Calculations with PBEsol in VASP were used to determine the biaxial strain in the (001) plane at which Cu3Pd (Cu3Au type) attains a density of 10.05 g/cm³, within 0.01 g/cm³. Within this study, runs can be made at -2, -1, 0, +1 and +2 % and at no other setting.

A first calculation at 0 % results in 10.09 g/cm³. At this stage the result was too high. It is known that stretching a crystal usually lowers its density, so +2 % was chosen next, giving 9.99 g/cm³. The linear estimate from the last two runs is about +0.8 %. Choosing the nearest setting, +1 %, gives 10.03 g/cm³. Neither 0 % nor +1 %, which are neighbouring settings, gives a result within the tolerance, although the target of 10.05 g/cm³ lies between their values. The closest result is that of +1 %, namely 10.03 g/cm³. A linear estimate between the two points gives about +0.7 %.